Aim: find the biaxial strain in the (001) plane at which the phonon-limited electron mobility at 300 K in the strained plane of ZnSe (zinc blende) reaches 808 cm²/(V s), within 3 cm²/(V s). Calculations with PBEsol in Quantum ESPRESSO answer this. The mobility also draws on other calculations: HSE06 bands from VASP, and GGA electron–phonon couplings from Quantum ESPRESSO. Calculations can be done at -2, -1, 0, +1 and +2 % and at no other setting.

Run 1 is at 0 %. It gives 794 cm²/(V s). This is too low. The direction is not yet known, so a second run is made at −2 %. It gives 828 cm²/(V s). A linear estimate from the last two runs gives about −0.8 %. The run is made at −1 %, the nearest setting. Result: 809 cm²/(V s). This is close enough. The search stops.